**Selection of a crystal from crystals that contain boron by its band gap**

Among 9 crystals that contain boron, one with a band gap of 1.0 eV is sought. The tolerance is 0.2 eV. Calculations use PBEsol in Quantum ESPRESSO and cover one candidate per run.

The formation energy of each candidate is known from earlier calculations. The values are listed below.

```
candidate  structure  formation energy (eV/atom)
B5SbAs2P2      I-4m2                      −0.037
NaBO2         P2_1/c                      −2.270
LiBO2         P2_1/c                      −2.438
AlIn2BP4          Cm                      −0.112
Hf2VB6          R-3m                      −0.917
ScB3N4         P-43m                      −0.801
FeCoNi2B2       Fmm2                      −0.308
B4SbAs5          R3m                       0.070
B6AsP5            Cm                      −0.363
```

Among crystals that contain boron, a higher formation energy mostly goes with a smaller band gap. Earlier results show this. The search uses it as a guide. Run 1: FeCoNi2B2. Result: 0.0 eV. The value lies below the target. So the next candidate should have a lower formation energy. ScB3N4 is chosen, at −0.801 eV/atom. Its result is 2.8 eV. The last two results define a straight line. It reaches the target near a formation energy of −0.484 eV/atom. B6AsP5 is the nearest candidate left, at −0.363 eV/atom. It gives 1.0 eV. Its value meets the target of 1.0 eV within the tolerance. The search stops with this crystal.